Search over strain along [110] under uniaxial stress for a chosen volume per atom of Rh (fcc)

The aim was to find the strain along [110] under uniaxial stress at which the volume per atom of Rh (fcc) reached 13.81 Å³, within 0.01 Å³. Calculations with r2SCAN in the unnamed plane-wave code were used. Runs were possible only at -1, 0, +1 and +2 %.

A first calculation at 0 % returned 13.71 Å³. It is known that stretching a crystal usually gives it more volume. Because the current value was too low, +2 % was chosen next. It gave 13.85 Å³. From a straight line through the last two points, the target lay at about +1.4 %. A run at the nearest available setting, +1 %, returned 13.79 Å³. No available setting satisfied the tolerance. The two neighbouring runs, +1 % and +2 %, enclosed 13.81 Å³ between them. The nearer result belonged to +1 % (13.79 Å³), and linear interpolation indicated about +1.3 %.